Goal: find the biaxial strain in the (001) plane at which Hf2NiCu (Amm2) has a density of 12.49 g/cm³, within 0.01 g/cm³. We use PBEsol calculations in Quantum ESPRESSO 7.5. The data set covers -1, -0.5, 0, +0.5 and +1 % and no other settings.

First run: at 0 %, 12.37 g/cm³. The value so far is too low. Since stretching a crystal usually lowers its density, the next run uses -1 %. It gives 12.49 g/cm³. The target is met within the tolerance. The search ends after two runs.